The question here is at which share of As replaced by Sb the volume per atom of AlAs (rock salt) reaches 21.39 Å³, within 0.30 Å³. We answer it with PET-OMat-S calculations in UPET. Only the settings 0, 25, 50, 75 and 100 % can be computed, and the search is restricted to these values.

A first run at 0 % yields 18.70 Å³.

Since the first run, at the very edge of the range, fell short of the target, the search could only move one way. The run at 50 % followed and returned 21.36 Å³.

The search stops at 50 %, where the result of 21.36 Å³ meets the target. It took two runs in all.